Search over biaxial strain in the (110) plane for a chosen density of RbTiCuN2 (P-4m2)

The target was a density of 4.595 g/cm³ for RbTiCuN2 (P-4m2), within 0.010 g/cm³, reached by varying the biaxial strain in the (110) plane. The calculations used PET-OMat-S+D3(BJ) in UPET. Runs were possible only at -1.6, -0.8, 0, +0.8 and +1.6 %.

A first calculation at 0 % returned 4.561 g/cm³. The last value came out too low. As stretching a crystal usually lowers its density, the appropriate side was clear, and -1.6 % produced 4.686 g/cm³.

The last two results, joined by a straight line, pointed to about -0.44 %. The nearest setting was -0.8 %, which gave 4.623 g/cm³. Results for the neighbouring settings -0.8 % and 0 % fell on either side of 4.595 g/cm³, both outside the tolerance, so no setting was found. Interpolating linearly gave about -0.44 %. The closest run was -0.8 %, with 4.623 g/cm³.

Below is the full sequence of runs, given in the order they were performed.

| strain (%) | density (g/cm³) |
|---|---|
| 0 | 4.561 |
| -1.6 | 4.686 |
| -0.8 | 4.623 |